At what pressure does the density of TaSe5 (Cmcm) come to 6.958 g/cm³, within 0.050 g/cm³? The runs below, done with r2SCAN+D3(BJ) in the unnamed code, answer this. I should say that runs are possible at 0, 1.5, 3 and 4.5 GPa and at nothing in between.

Starting at 1.5 GPa, the result was 6.751 g/cm³. Up to now the value is too low. It is known that pressure raises the density. Following that, the search moves on to 4.5 GPa, where the result is 7.450 g/cm³. A straight line through the last two runs reaches the target at about 2.4 GPa. The nearest setting available is 3 GPa, which gave 6.985 g/cm³. This result is close enough to 6.958 g/cm³, so no further runs are needed. The search took three runs in total.